Density of K5ICl4 (R-3m) as a function of pressure

The task is to find the pressure at which K5ICl4 (R-3m) has a density of 2.79 g/cm³, within 0.02 g/cm³. The runs use PBEsol in Quantum ESPRESSO. Only the following settings are available: 0, 1, 2 and 4 GPa.

First run: 0 GPa, giving 2.38 g/cm³. Because pressure raises the density and the current value is too low, the next setting to try is 2 GPa. This yields 2.61 g/cm³. By a linear estimate the target lies near 3.6 GPa. The nearest setting available is 4 GPa. Result: 2.78 g/cm³. This lies within the tolerance. The search ends.